The aim is the pressure that brings the product of resistivity and mean free path of Li2AgSn (F-43m) to 11.064 ×10⁻¹⁶ Ω m², within 0.070 ×10⁻¹⁶ Ω m². Calculations with PBEsol in VASP answer this. Calculations are available only at 0, 5, 10 and 20 GPa.

The first run, at 0 GPa, gives 11.916 ×10⁻¹⁶ Ω m². The first run, at the limit of the available settings, gave too high a value. Only the settings on one side are left, and 10 GPa is tried next: 11.017 ×10⁻¹⁶ Ω m².

This is within tolerance of the target, and the search ends. An interpolation between the runs puts exactly 11.064 ×10⁻¹⁶ Ω m² at about 9.48 GPa.